**Finding the pressure that gives Sr2InCu3O7 (Pmmm) the wanted volume per atom**

The goal is a volume per atom of 11.940 Å³, within 0.040 Å³, for Sr2InCu3O7 (Pmmm). The setting to adjust is the pressure, and each run uses PBE in the unnamed plane-wave code. Runs can only be set up at the following settings: 0, 2, 4 and 8 GPa.

At 0 GPa, the first run gives 12.657 Å³. So far the result is too high, and it is known that pressure lowers the volume per atom. The search therefore continues with 2 GPa and obtains 12.456 Å³. A straight line through the last two runs reaches the target at about 7.1 GPa. The nearest available setting is 8 GPa, which gives 11.947 Å³. Since this is within the tolerance, no further runs are needed. In total the search took three runs.